Searching over biaxial strain in the (001) plane for a target volume per atom in WMo3Si8 (C2/m)

For WMo3Si8 (C2/m), we look for the biaxial strain in the (001) plane that gives a volume per atom of 13.455 Å³ (within 0.030 Å³). Calculations with PBEsol in VASP 6.6.1 will tell us. Our choice is limited to -1.6, -0.8, 0, +0.8 and +1.6 %. Any other setting is outside what we can compute.

Our starting point is -0.8 %. There the value is 13.151 Å³. Physics tells us that stretching a crystal usually gives it more volume. The value is too low, so we step to +0.8 %. The result is 13.476 Å³. That is within the tolerance, so the search ends. If we interpolate between runs, the exact value of 13.455 Å³ falls at about +0.697 %.